Screening crystals that contain calcium for a chosen formation energy

Out of 9 crystals that contain calcium, which has a formation energy of -0.41 eV/atom, within 0.08 eV/atom? I computed candidates one after another with PBEsol in Quantum ESPRESSO 7.5. Here are the candidates with their volume per atom, taken from earlier calculations:

| candidate | volume per atom (Å³) |
|---|---|
| CaCdPb (P-62m) | 26.72 |
| Ca2TiFeO6 (P4/mmm) | 10.69 |
| Ca3FeCu2O6 (P4/mmm) | 11.52 |
| Sr2CaMgCu4Sb4 (C2/m) | 22.68 |
| Ca4RhIrO8 (C2/m) | 12.33 |
| CaH12Br2O6 (P321) | 10.44 |
| CaHfN2 (P4/nmm) | 15.55 |
| Ca2TiMnO6 (Fm-3m) | 10.74 |
| Ca2TaBiO6 (P2_1/c) | 13.69 |

For crystals that contain calcium, previous calculations show volume per atom and formation energy mostly rising together: a larger volume per atom, a higher formation energy. The choice follows from that.

First up: Ca2TiMnO6, giving -2.80 eV/atom.

Fell short. Next, CaCdPb, whose volume per atom is larger at 26.72 Å³, gives -0.43 eV/atom.

That is the one, so no further candidates need to be checked.